### Thickness of a film with (11-20) faces as a means of setting the mean nearest-neighbour distance of GaAlN2 (P3m1)

This page records a search for the thickness of a film with (11-20) faces that brings the mean nearest-neighbour distance of GaAlN2 (P3m1) to 1.8640 Å (tolerance 0.0010 Å), using PET-OMAD-S as implemented in UPET 0.3.1. Only the following settings can be computed: 4.7, 6.3, 7.9 and 9.4 Å.

At 4.7 Å, the initial calculation yields 1.8427 Å.

The value from the first run, taken at an end of the range, was too low. Since the search cannot go further in that direction, it proceeds to 6.3 Å, where the value is 1.8431 Å.

The previous step approached the target without reaching it. A run further along, at 7.9 Å, gives 1.8602 Å.

Moving in the same direction, the search continues at 9.4 Å, as the previous step fell short. The result is 1.8645 Å.

The result is within the tolerance, so no further runs are needed. The search required four runs in total.